# Picking a crystal from crystals that contain manganese by its degree of spin polarisation near the Fermi level

The task is to pick out, among 13 crystals that contain manganese, one with a degree of spin polarisation near the Fermi level of 34.80 %, within 3.00 %. Each candidate is calculated in turn with RPBE in GPAW. All values refer to crystal structures that were relaxed beforehand with PBE.

What is known beforehand is the mean atomic mass of each crystal, listed in the table below.

```json
[
  {"candidate": "Mn3SnC", "structure": "Pm-3m", "mean atomic mass (u)": 59},
  {"candidate": "MnSb", "structure": "NiAs type", "mean atomic mass (u)": 88},
  {"candidate": "MnCdO2", "structure": "P4/mmm", "mean atomic mass (u)": 50},
  {"candidate": "Mn3AlC", "structure": "Pm-3m", "mean atomic mass (u)": 41},
  {"candidate": "MnSb4", "structure": "C2/m", "mean atomic mass (u)": 108},
  {"candidate": "MnCo2Si", "structure": "Heusler", "mean atomic mass (u)": 50},
  {"candidate": "MnFeNi2", "structure": "Pmmm", "mean atomic mass (u)": 57},
  {"candidate": "MnGaNi2", "structure": "Heusler", "mean atomic mass (u)": 61},
  {"candidate": "MnFeNi2", "structure": "I-4m2", "mean atomic mass (u)": 57},
  {"candidate": "MnNi2Sn", "structure": "Heusler", "mean atomic mass (u)": 73},
  {"candidate": "MnFePt2", "structure": "I-4m2", "mean atomic mass (u)": 125},
  {"candidate": "MnNi3", "structure": "Cu3Au type", "mean atomic mass (u)": 58},
  {"candidate": "Mn3InC", "structure": "Pm-3m", "mean atomic mass (u)": 58}
]
```

Past results for crystals that contain manganese suggest that a higher mean atomic mass mostly comes with a lower degree of spin polarisation near the Fermi level. The search leans on that tendency when picking candidates.

1. First in line is MnNi2Sn, with a calculated degree of spin polarisation near the Fermi level of 25.99 %.
2. The value lies below the target. A lower mean atomic mass is needed, and MnGaNi2, with 61 u, gives 34.44 %.

That falls inside the tolerance, so this is the crystal the search set out to find.